**Crystals of space group C2 with a prescribed band gap**

The target is a band gap of 4.40 eV, within 0.20 eV, among 16 crystals of space group C2. Each candidate is calculated in turn with HSE06@PBE, using GPAW. Structural relaxation preceded these calculations and was done with PBEsol. The mean atomic mass of each candidate is already known:

| candidate | mean atomic mass (u) |
|---|---|
| Sn2Se3S | 84 |
| CdSi2SnO7 | 36 |
| LaYNb2O8 | 45 |
| AlGa2In3P6 | 58 |
| SiS2 | 31 |
| Si6Ge7Sn | 57 |
| HfSi3O8 | 33 |
| BaSrGa4Te8 | 109 |
| AlGaIn2As2P2 | 67 |
| Al2Ag2SeS3 | 56 |
| Ge3CO8 | 30 |
| Si3Ge5Sn2 | 68 |
| Al2GaIn2Sb5 | 96 |
| MgZn4CdO6 | 41 |
| Hf3Ge3N8 | 62 |
| TaNbAl2S8 | 49 |

Among crystals of space group C2, a higher mean atomic mass has mostly gone with a smaller band gap in earlier results, and the search uses this to choose.

Starting with Al2GaIn2Sb5 gives 1.15 eV. The value is below the target. A candidate with a lower mean atomic mass, Al2Ag2SeS3 at 56 u, gives 2.86 eV. With the result too low, CdSi2SnO7 is chosen for its lower mean atomic mass of 36 u. It returns 4.53 eV. With this result, the crystal sought has been found, and the search stops after three runs.